# Controlling the minimum direct gap of ZnO (wurtzite) by strain along [0001] under uniaxial stress

At what strain along [0001] under uniaxial stress does the minimum direct gap of ZnO (wurtzite) reach 0.646 eV within 0.005 eV? Runs with PBEsol in VASP settle this. Calculations are available only at -2, -1, 0, +1 and +2 %, so the answer must be chosen from these settings.

At 0 %, the starting point, the result is 0.681 eV. With the value above the target and no slope available from one run, a second run is made at -2 %, giving 0.722 eV. A linear estimate from the last two results puts the target at about +1.7 %, so the run is made at +2 %, the closest setting available, and gives 0.632 eV. The last two points, joined by a straight line, meet the target at roughly +1.4 %. The closest available setting is +1 %, with a result of 0.658 eV. The search ends without a match. Neighbouring settings +1 % and +2 % give results on either side of 0.646 eV, neither within the tolerance. Of the two, +1 % comes closest with 0.658 eV. Interpolating linearly between them gives about +1.5 % for the target.

All runs discussed so far are collected in the following table in chronological order.

```
strain (%)  minimum direct gap (eV)
0                             0.681
-2                            0.722
2                             0.632
1                             0.658
```